Among 10 crystals of four elements, one with a band gap of 3.6 eV within 0.1 eV is sought. The calculations use G0W0@PBE in VASP, one candidate at a time. These results rest on structures relaxed earlier with PBEsol. The mean atomic mass is already known for each candidate and is listed below.

| candidate | structure | mean atomic mass (u) |
|---|---|---|
| ScAlBi2O6 | R3m | 58.59 |
| YScInN3 | I4mm | 48.45 |
| AlGa3As2P2 | Pm | 55.99 |
| CaLi2SiO4 | I-42m | 18.25 |
| MgHgTeSe | Pmm2 | 107.87 |
| BaSrTi2O6 | Pm | 41.67 |
| ZrHfPb2O6 | P4mm | 78.01 |
| SrTi2PbO6 | P4/mmm | 48.65 |
| Ga4InAs2P3 | P1 | 63.65 |
| SrCaAsI | Pmm2 | 82.38 |

Guiding the choice is a rule from earlier results for crystals of four elements: as mean atomic mass rises, band gap mostly falls.

For the first candidate, YScInN3, the band gap comes out at 1.4 eV. Since the result is too low, CaLi2SiO4 is chosen next for its lower mean atomic mass of 18.25 u, and it gives 7.9 eV. Joining the last two results by a straight line gives a mean atomic mass of about 38.23 u. BaSrTi2O6, with 41.67 u, is nearest among those left and yields 3.6 eV. With 3.6 eV, BaSrTi2O6 meets the target after three runs.